You want to know what biaxial strain in the (001) plane brings the volume per atom of HfVN2 (Pmmm) to 10.29 Å³, give or take 0.02 Å³. I find out with SevenNet-0 in SevenNet. Keep in mind that the setup allows -2.25, -1.5, -0.75 and 0 % and nothing else.

I start at 0 % and get 10.52 Å³. At this point the result is too high, and stretching a crystal usually gives it more volume. That points to -0.75 %, and the run there gives 10.41 Å³. The linear estimate from the last two runs puts the target at about -1.57 %. At -1.5 %, the closest setting I can use, the value is 10.29 Å³. That is within the tolerance, and the search stops here.